Task: find the biaxial strain in the (001) plane at which the strain normal to the plane of SnPb4Se5 (I4/mmm) reaches -0.610 %, within 0.070 %. We answer this with PET-OMat-S calculations in UPET 0.3.1. The available settings are -3, -1.5, +1.5 and +3 %. No other values can be used.

The first run is at -1.5 %. It gives 0.337 %. So far the result is too high. We use a known fact here: a crystal that is stretched in a plane usually gets thinner across it. This points to +1.5 %, which gives -0.299 %. A linear estimate from the last two runs gives about +3.0 %. The nearest setting available is +3 %. There we get -0.658 %. The result is within the tolerance. The search is done.